Which biaxial strain in the (110) plane gives Sr2GaSbO6 (Fm-3m) a volume per atom of 12.23 Å³, to within 0.03 Å³? PBEsol runs in Quantum ESPRESSO settle this. The accessible settings are limited to -1, 0, +1 and +2 %.

The first run, at +1 %, gives 12.41 Å³. The result so far is too high. As stretching a crystal usually gives it more volume, the search moves to -1 %, which yields 12.07 Å³. A linear estimate from the last two runs gives about -0.1 %. The next run uses the nearest setting, 0 %, and gives 12.24 Å³. The target 12.23 Å³ is met within the tolerance, and the search ends.